To find the biaxial strain in the (001) plane at which GaInP2 (P-4m2) has a volume per atom of 24.038 Å³ (within 0.050 Å³), I ran PET-OMat-S calculations in UPET 0.3.1. Calculations can only be done at -2, -1, 0, +1 and +2 %.

I started at −1 %, which gives 23.308 Å³. So far the value is too low. The next setting follows from the fact that stretching a crystal usually gives it more volume, which points to +1 %. Its result is 23.799 Å³.

The straight line through the two most recent points crosses the target at about +2.0 %. Running at +2 %, the nearest option, gives 24.037 Å³. That is within the tolerance, so the search stops here.